Which of 11 crystals of space group Cm that contain phosphorus has a Young's modulus of 43.4 GPa, within 2.0 GPa? We calculate the Young's modulus for one candidate at a time, using SevenNet-0 in SevenNet. Before we begin, it helps to see what is known. Earlier calculations give the following formation energies for the candidates.

| candidate | formation energy (eV/atom) |
|---|---|
| TaWMo2P4 | -0.6626 |
| Ga3InSb2AsP | -0.2010 |
| Ga4InSb4P | -0.1503 |
| Al6Ga2SbP7 | -0.5176 |
| Al4AsP3 | -0.6109 |
| Ga4AsP3 | -0.4089 |
| NbAsP | -0.5857 |
| In4AsP3 | -0.2181 |
| In3SbAsP | -0.1683 |
| AlGa4P2N3 | -0.2883 |
| In6Sb2AsP3 | -0.1511 |

Among crystals of space group Cm that contain phosphorus, a higher formation energy has mostly gone with a lower Young's modulus in earlier results. This helps us decide which candidate to try.

The first candidate is NbAsP, which gives 98.1 GPa. The value is above the target. We therefore choose AlGa4P2N3, which has a higher formation energy of -0.2883 eV/atom, and obtain 87.4 GPa. That is too high, so next we pick a crystal with a higher formation energy: Ga4InSb4P, at -0.1503 eV/atom. It gives 44.6 GPa. The result lies within the tolerance, so we have found the crystal we wanted after three runs.